**Choice of biaxial strain in the (010) plane for a required volume per atom in Cs4HBr2F (Cmmm)**

Task: find the biaxial strain in the (010) plane at which the volume per atom of Cs4HBr2F (Cmmm) reaches 36.6 Å³, within 0.1 Å³. Calculations use PBE in GPAW. The calculations cover -3.6, -2.4, -1.2 and 0 %. No other settings are available.

The first run is at 0 %. It gives 38.2 Å³. The value so far is too high. Since stretching a crystal usually gives it more volume, the next setting is -1.2 %. It gives 37.6 Å³. The last two points, joined by a straight line, hit the target near -3.2 %. Next run: -3.6 %. Result: 36.6 Å³. The target was 36.6 Å³. This result is within the tolerance, so the search stops.